# Which biaxial strain in the (001) plane brings the volume per atom of BeO (P4_2/mnm) to a set value?

We look for the biaxial strain in the (001) plane that brings the volume per atom of BeO (P4_2/mnm) to 7.269 Å³, with a tolerance of 0.010 Å³. Each run uses PBEsol in VASP. Only the settings -1, -0.5, 0, +0.5 and +1 % are available for runs.

The search begins at 0 %, which gives 7.158 Å³. The current value is too low. From physics we know that stretching a crystal usually gives it more volume, so +1 % is the sensible next choice. It yields 7.268 Å³. That meets the target within the tolerance. The search ends here, after two runs.